# Electron affinity among single layers that contain sulfur

Our aim was to find a candidate among 10 single layers that contain sulfur with an electron affinity within 0.060 eV of 3.501 eV. The calculations were done one crystal at a time in VASP with HSE06. Before these calculations, the crystal structures had been relaxed with PBE+D3(BJ).

For each candidate, the band gap is known from previous calculations:

\begin{tabular}{lr}
\hline
candidate & band gap (eV) \\
\hline
TiS3 & 1.14 \\
Al2Cu2Bi2S3Cl8 & 2.33 \\
ZrHf3Se4S4 & 1.37 \\
GaS & 3.36 \\
WS3 & 1.68 \\
WS2 & 2.43 \\
HfTiS4 & 1.12 \\
WMo3S8 & 2.40 \\
Sb4Se3S3 & 1.07 \\
Hf3TiS8 & 1.51 \\
\hline
\end{tabular}

To pick candidates, we used a trend from earlier results for single layers that contain sulfur. There, a larger band gap mostly comes with a smaller electron affinity. For WS3, our first candidate, we get an electron affinity of 4.510 eV. The value is above the target, so we picked WS2, which has a larger band gap (2.43 eV). Its result is 3.630 eV. This is higher than we want, so we went to GaS, whose band gap of 3.36 eV is larger. We get 3.502 eV. This crystal fits the target of 3.501 eV, and the search ends after three runs.